**Crystals with the cubic perovskite structure: which one has the wanted band gap**

Which of 11 crystals with the cubic perovskite structure has a band gap of 3.07 eV, within 0.10 eV? Candidates are calculated one at a time with HSE06@PBE using GPAW. Before these calculations, all structures had been relaxed with r2SCAN. For every candidate, the mean atomic mass is already available. The list follows.

| candidate | mean atomic mass (u) |
|---|---|
| NaCdCl3 | 48.35 |
| CsZnCl3 | 60.93 |
| HfGeO3 | 59.82 |
| HfSnO3 | 69.04 |
| YBO3 | 29.54 |
| SrZrO3 | 45.37 |
| LiCdCl3 | 45.14 |
| TlGeI3 | 131.54 |
| NaMgF3 | 20.86 |
| HfPbO3 | 86.74 |
| BaZrO3 | 55.31 |

For crystals with the cubic perovskite structure, earlier data link mean atomic mass and band gap in opposite directions. A higher mean atomic mass mostly comes with a smaller band gap. The search follows this link.

The search starts with TlGeI3. The result is 0.58 eV.

The result is below the target. The next candidate should have a lower mean atomic mass. That is HfSnO3, at 69.04 u, which gives 2.73 eV.

By a straight line through the last two results, the target lies near a mean atomic mass of 59.16 u. The next candidate is HfGeO3, with 59.82 u. It gives 2.83 eV.

From a straight line through the last two results, the mean atomic mass should be about 37.69 u. LiCdCl3, with 45.14 u, is the nearest one left. It gives 3.12 eV.

The search is complete after four runs. This crystal meets the target.